At what pressure does the mean nearest-neighbour distance of Sr2NbWO6 (P4/m) reach 2.085 Å, to within 0.002 Å? We answer this with calculations using LDA in GPAW. Runs are available only at 0, 4, 8 and 12 GPa, and no intermediate settings may be used.

Our first run is made at 0 GPa, and it gives 2.119 Å. So far the value is too high. Since pressure usually brings the atoms closer together, the next setting should lie on the side that corrects this, and we therefore try 4 GPa, which gives 2.101 Å. If the last two results are joined by a straight line, the target falls at about 7.6 GPa. We calculate at 8 GPa, the available setting nearest to it, and get 2.085 Å. That is close enough to 2.085 Å to meet the tolerance, and the search is therefore finished.

The table below lists all the runs described above, in the order in which they were made.

| pressure (GPa) | mean nearest-neighbour distance (Å) |
|---|---|
| 0 | 2.119 |
| 4 | 2.101 |
| 8 | 2.085 |